### Finding the biaxial strain in the (001) plane that gives Au3PdSn2 (C2/m) a wanted density

At which biaxial strain in the (001) plane does the density of Au3PdSn2 (C2/m) reach 12.601 g/cm³, within 0.008 g/cm³? This is answered with PET-MAD-S 1.6 calculations in UPET. The available settings are -0.75, 0, +0.75 and +1.5 %. Runs at other values are not possible.

Run 1 is at 0 %. It gives 12.653 g/cm³. So far the result is too high. From physics we know that stretching a crystal usually lowers its density. Following that, the next run is at +1.5 %, which gives 12.537 g/cm³. Drawing a straight line through the last two points puts the target near +0.67 %. We run at +0.75 %, the closest setting, and get 12.595 g/cm³. The result falls within the tolerance. No further runs are needed.

For reference, here are the runs described above, listed in the order they were done.

```
strain (%),density (g/cm³)
0,12.653
1.5,12.537
0.75,12.595
```